Which of 14 crystals of space group Cmmm that contain oxygen has a band gap of 1.82 eV, within 0.10 eV? The band gap is calculated with PBEsol in ABINIT for one candidate at a time. The formation energy of each candidate is known from earlier calculations:

| candidate | formation energy (eV/atom) |
|---|---|
| NbV3O8 | -2.535 |
| NbVO4 | -2.561 |
| HfSiSn2O8 | -2.353 |
| NbW3O8 | -2.143 |
| ZrHfO4 | -3.514 |
| HfSnO4 | -2.634 |
| Ti4C3O | -1.447 |
| Sr3Hf2SnO9 | -3.046 |
| Ta2O5 | -2.910 |
| Ba2SrTi3O9 | -3.231 |
| V4C3O | -0.912 |
| Ba2SrHf3O9 | -3.444 |
| ZrSiO4 | -2.939 |
| TiTaO4 | -2.951 |

Earlier results for crystals of space group Cmmm that contain oxygen show that those with a higher formation energy mostly have a smaller band gap. This guides the choice of candidates. Starting with TiTaO4, the calculation gives 0.00 eV. That is too low. Next comes a crystal with a lower formation energy: ZrHfO4, at -3.514 eV/atom. It gives 3.65 eV. The last two results, joined by a straight line, place the target near a formation energy of -3.232 eV/atom. Ba2SrTi3O9, with -3.231 eV/atom, is closest of those left. Result: 1.81 eV. With a target of 1.82 eV, this crystal meets the criterion, and no further crystals are needed.